Adjusting share of Na replaced by K to reach a chosen mean nearest-neighbour distance in NaCl (rock salt)

This workflow looks for the share of Na replaced by K that brings the mean nearest-neighbour distance of NaCl (rock salt) to 2.8921 Å, allowing a deviation of 0.0200 Å, and answers the question with PBEsol calculations in Quantum ESPRESSO 7.5. The available settings are 0, 25, 50, 75 and 100 %, and runs at any other setting are not possible.

At 0 %, the starting point, the result is 2.8042 Å.

With the starting setting at the edge of what is available and its result below the target, the search can only proceed in one direction. It moves to 50 %, where the calculation returns 2.9851 Å.

A linear estimate based on the last two runs gives about 24 %, and the run at the nearest available setting, 25 %, results in 2.9052 Å.

This meets the target within the allowed tolerance, and the search ends with three runs in total.